The target is a mean nearest-neighbour distance of 2.432 Å for TaW3Se3S5 (Cm), with an accepted deviation of 0.001 Å. The required biaxial strain in the (100) plane is found from a series of r2SCAN+D3(BJ) calculations in VASP. Runs are possible at the following settings only: -2, -1, 0, +1 and +2 %.

The first run is made at 0 % and gives 2.441 Å. So far the result is too high. It is known that stretching a crystal usually moves its atoms apart. The search is therefore moved to -2 %, and 2.430 Å is obtained. Between -2 % and 0 %, where the target is known to lie, a run at -1 % is made and gives 2.435 Å. The search is closed without a setting that meets the tolerance. For -2 % and -1 %, neighbouring settings, the results enclose the target of 2.432 Å, but both miss it by more than allowed. -2 % gives the closer result, 2.430 Å. From a linear fit through the two results, about -1.6 % is estimated for the target.